The biaxial strain in the (0001) plane at which the band gap of Ge2TeS (R3m) reaches 0.50 eV, within 0.01 eV, is sought. It is determined by calculations with LDA in FLEUR MaX-R8.1. The calculations were performed on structures previously relaxed at the rev-vdW-DF2 level. Only the settings -0.5, 0, +0.5 and +1 % can be used for runs.

The search is begun at +0.5 %, where 0.53 eV is found. As the result is too high and a single run does not indicate the direction, a second calculation is performed at −0.5 %, yielding 0.46 eV. On a straight line through the last two results the target lies near +0.07 %. This is approximated by 0 %, which gives 0.50 eV. The target of 0.50 eV is thus reached at 0 %, with 0.50 eV.